### Screening crystals that contain magnesium for a chosen mean nearest-neighbour distance

Our task is to find, among 11 crystals that contain magnesium, a crystal with a mean nearest-neighbour distance of 2.866 Å, within 0.040 Å. Each candidate is calculated in turn with PBEsol, using VASP.

The mean atomic mass of each candidate is known beforehand and is listed below.

```
candidate,mean atomic mass (u)
MgAl2O4 (spinel),20
MgS3 (P-42_1m),30
MgSn3O4 (Pm),56
MgAs2O6 (P-42_1m),30
Mg3Pd2 (P-3m1),57
MgSe2O5 (C2/c),33
MgNi3Si (Pm-3m),46
Mg6SeS5 (P-62m),32
MgAuBi (P4/nmm),143
Ca2MgSe3 (P-3m1),57
MgAuAs (P6_3mc),99
```

Our choice is guided by earlier results for crystals that contain magnesium, in which a higher mean atomic mass mostly went along with a larger mean nearest-neighbour distance. The first candidate is MgAs2O6, and the calculation gives a mean nearest-neighbour distance of 1.799 Å. To raise the result, a candidate with a higher mean atomic mass is selected: MgAuBi (143 u), giving 2.850 Å. This crystal thus meets the target of 2.866 Å within the tolerance, and the search is complete after two runs.